This search runs through 13 crystals of space group P-6m2 to find a formation energy of −2.51 eV/atom, allowing 0.09 eV/atom. Calculations with vdW-DF-C09 in SIESTA 5.4.2 are done for one crystal at a time.

The mean atomic mass of each candidate is already known and is listed below.

```
candidate	mean atomic mass (u)
HfWTe2Se2	129
CdSnTeSe	109
TaWO4	71
MgGa2SiO6	29
TaNbN2	75
Al2CuPt	78
TiWO4	49
YZrHf2	134
TiWTe2Se2	107
In3Pd8Bi	117
VWTe2Se2	108
CdPbTeSe	132
TaNbW2Te8	139
```

Among crystals of space group P-6m2, a higher mean atomic mass has mostly gone with a higher formation energy in earlier results. The choice of candidates follows this.

1. TaWO4 is calculated first and gives a formation energy of −2.35 eV/atom.
2. To bring the value down, a candidate with a lower mean atomic mass is taken: TiWO4, at 49 u. The result is −2.48 eV/atom.

This is the crystal sought. The search ends after two runs.